This section searches for the biaxial strain in the (100) plane that gives Sb2Se3 (Pnma) an effective hole mass of 0.57 mₑ, with a tolerance of 0.01 mₑ. All runs use r2SCAN+D3(BJ), as implemented in VASP. Calculations are available only at 0, +1, +2 and +3 %.

We start at 0 %, which gives 0.54 mₑ. With the extreme setting already giving too low a value, only settings in one direction are left to test. Next is +2 %, with a result of 0.61 mₑ. A straight line through the two latest runs meets the target at roughly +0.9 %. The next run is therefore at +1 %, the nearest available setting, giving 0.57 mₑ. This run is within the tolerance, and the search concludes after three runs.